## Search over share of Sn replaced by C for a chosen lattice parameter c in Si3Sn5 (Cm)

Question: at which share of Sn replaced by C does the lattice parameter c of Si3Sn5 (Cm) reach 7.3687 Å, within 0.0200 Å? Answered by calculations with LDA in CP2K. Settings that can be run are limited to 0, 5, 10 and 20 %.

The first calculation, at 5 %, yields 7.2702 Å. Below target. To find the direction, a second run at 20 %: 6.9398 Å. A linear estimate gives about 0.5 %. Run at 0 %, nearest possible: 7.3686 Å. That meets the target 7.3687 Å within tolerance. Search stopped after three runs.